Which of 10 crystals of two elements has a density of 5.6 g/cm³, within 0.4 g/cm³? The density is calculated with PBE in GPAW 26.7.0, one candidate at a time.

Listed below: the known mean atomic mass of all candidates.

```
candidate    structure  mean atomic mass (u)
Pt2Ru        CdI2 type                   164
TaCu           WC type                   122
ZrCd3       Cu3Au type                   107
Si7Ge            P-4m2                    34
Mo2S3           P2_1/m                    58
TlAs       zinc blende                   140
Mg7Ti            P-6m2                    27
MgAu         CsCl type                   111
GeTe         rock salt                   100
Hf5Si3        P6_3/mcm                   122
```

Guiding the choice is a trend from earlier results for crystals of two elements: those with a higher mean atomic mass mostly have a higher density.

The first candidate is Pt2Ru, and its density comes out as 18.1 g/cm³.

Too high. Turning to a lower mean atomic mass, the next candidate is Mo2S3 (58 u), which gives 5.7 g/cm³.

Mo2S3 meets the target of 5.6 g/cm³ with 5.7 g/cm³, after two runs.